Finding the share of Zn replaced by Hg that gives ZnSe (wurtzite) a chosen bulk modulus

We want the share of Zn replaced by Hg at which ZnSe (wurtzite) has a bulk modulus of 51.3 GPa, within 0.6 GPa. To find it, runs are made with r2SCAN in the unnamed plane-wave code. Calculations can be run only at the following settings: 0, 25, 50, 75 and 100 %.

The first run, at 25 %, gives 60.1 GPa. The value is too high. A single run cannot tell us in which direction to move, so we try 0 % next, which gives 65.0 GPa. A linear estimate from the last two runs puts the target at roughly 70 %. We therefore run at 75 %, the closest available setting, and obtain 51.1 GPa. The result falls within the tolerance, so no further runs are needed. In all, three runs were made.